**Selecting one of the crystals of space group P3m1 that contain nitrogen by its mean nearest-neighbour distance**

This memo covers a search through 12 crystals of space group P3m1 that contain nitrogen for a mean nearest-neighbour distance of 2.1957 Å, with a tolerance of 0.0100 Å. I run r2SCAN calculations in VASP on one candidate at a time. For each candidate I already have the mean atomic mass:

```json
[
  {"candidate": "GaInSbN", "mean atomic mass (u)": 80.08},
  {"candidate": "In6PN5", "mean atomic mass (u)": 65.83},
  {"candidate": "ScGa2N3", "mean atomic mass (u)": 37.74},
  {"candidate": "Y2ScAl3N6", "mean atomic mass (u)": 32.31},
  {"candidate": "ScAl2N3", "mean atomic mass (u)": 23.49},
  {"candidate": "ZrCr2MoN4", "mean atomic mass (u)": 43.40},
  {"candidate": "Sc3Al3Ga2N8", "mean atomic mass (u)": 29.21},
  {"candidate": "ZrHfNbN3", "mean atomic mass (u)": 67.44},
  {"candidate": "AlGa3In2N6", "mean atomic mass (u)": 45.82},
  {"candidate": "Ga2AsN", "mean atomic mass (u)": 57.09},
  {"candidate": "GaSiCN", "mean atomic mass (u)": 30.96},
  {"candidate": "ScIn2N3", "mean atomic mass (u)": 52.77}
]
```

For crystals of space group P3m1 that contain nitrogen, earlier results link a higher mean atomic mass to a larger mean nearest-neighbour distance in most cases. That guided which candidate I took. I began with ZrCr2MoN4. Its mean nearest-neighbour distance comes out as 2.1380 Å. Since the result is below the target, I picked a crystal with a higher mean atomic mass: ScIn2N3, at 52.77 u. It gives 2.1342 Å. With ScIn2N3 the result moved away from the target. So mean atomic mass alone does not settle it, and I continue. Since the result is below the target, I picked a crystal with a higher mean atomic mass: In6PN5, at 65.83 u. It gives 2.1970 Å. This crystal meets the criterion, so I stopped after three runs.